**Looking among films with (100) faces for a given density of states near the Fermi level**

Question: which of the 9 films with (100) faces has a density of states near the Fermi level of 0.67 states/eV per atom, within 0.03 states/eV per atom? I calculate the density of states near the Fermi level with PBEsol in GPAW, one candidate at a time.

The mean nearest-neighbour distance of every candidate is known from earlier calculations. I list them here.

| candidate | crystal structure | film | mean nearest-neighbour distance (Å) |
|---|---|---|---|
| Zr2TaGe2(100) | P4/mbm | 3.5 Å | 2.7434 |
| RuWO4(100) | Cmmm | 10.1 Å | 1.9151 |
| Ba3Al2Si2(100) | Immm | 10.6 Å | 2.8978 |
| Ta2NbW3(100) | – | 10 Å, Nb at the surface | 2.6941 |
| NbPSe(100) | Immm | 3.4 Å | 2.4109 |
| La2Al6CoCu(100) | – | 8 Å, Co at the surface | 2.5432 |
| ZrTiSiGe(100) | P2_1/m | 9.7 Å | 2.5628 |
| Cu3Se2(100) | P-42_1m | 12.5 Å | 2.3563 |
| Ge3C(100) | P-4m2 | 5.4 Å | 2.1576 |

Earlier results for films with (100) faces show that those with a larger mean nearest-neighbour distance mostly have a higher density of states near the Fermi level. I use this to choose the next candidate.

Run 1 is NbPSe(100), giving 0.84 states/eV per atom. Too high, so next a crystal with a smaller mean nearest-neighbour distance: Cu3Se2(100), at 2.3563 Å. It gives 0.68 states/eV per atom. This is the crystal I was looking for, and the search ends after two runs.